Searching among crystals of space group Cmmm for a crystal with a prescribed Young's modulus

Which of 9 crystals of space group Cmmm has a Young's modulus of 210.5 GPa, to within 5.0 GPa? To answer this, the Young's modulus is calculated candidate by candidate with MACE-MPA-0, using MACE. For each candidate, the volume per atom is already known from previous calculations, as the table shows.

| candidate | volume per atom (Å³) |
|---|---|
| BaSr2Sn3O9 | 14.1 |
| TiNbPd14 | 15.4 |
| CoNiCu2 | 11.5 |
| CaZn4Cu | 17.3 |
| Y2ScTaO7 | 13.4 |
| Ti3NbN4 | 9.9 |
| NbAl8CuRh2 | 17.7 |
| LuNbO4 | 13.1 |
| Na6AgAuO4 | 18.6 |

In earlier results for crystals of space group Cmmm, those with a larger volume per atom have mostly shown a lower Young's modulus, and the selection of candidates relies on this. As the first candidate we take Ti3NbN4. Its Young's modulus comes out at 360.7 GPa. To bring the value down toward the target, a crystal with a larger volume per atom is chosen next: BaSr2Sn3O9, at 14.1 Å³, which gives 209.0 GPa. That agrees with the target of 210.5 GPa closely enough, so this is the crystal in question, and the search stops.